**Screening crystals that contain arsenic by band gap**

Goal: among 9 crystals that contain arsenic, one with a band gap of 1.7 eV, within 0.1 eV. Candidates run one by one with DD-r2SCANH in VASP. The input structures are PBEsol relaxed structures. Known mean atomic mass of the candidates:

| candidate | structure | mean atomic mass (u) |
|---|---|---|
| Li4Mg4BiAs3 | P-43m | 46.6 |
| CsMg4As2P | P4/mmm | 51.4 |
| RbMg4As2P | P4/mmm | 45.4 |
| Al2BAs3 | Imm2 | 48.3 |
| Al2AsP | Pmn2_1 | 40.0 |
| Li2Mg2BiAs | P-4m2 | 57.7 |
| Ga8AsN7 | P3m1 | 45.7 |
| LiMgAs | half-Heusler | 35.4 |
| Li4Mg4Bi3As | P-43m | 68.9 |

The choice is guided by earlier results for crystals that contain arsenic: where the mean atomic mass is higher, the band gap is mostly smaller.

1. First candidate: Li4Mg4BiAs3, band gap 1.5 eV.
2. The result is too low, so RbMg4As2P follows, its mean atomic mass lower at 45.4 u. Result 2.2 eV.
3. This is too high, so a crystal with a higher mean atomic mass is taken next: Ga8AsN7, whose mean atomic mass is 45.7 u. It gives 1.7 eV.

This crystal meets the target of 1.7 eV within tolerance. Search ends.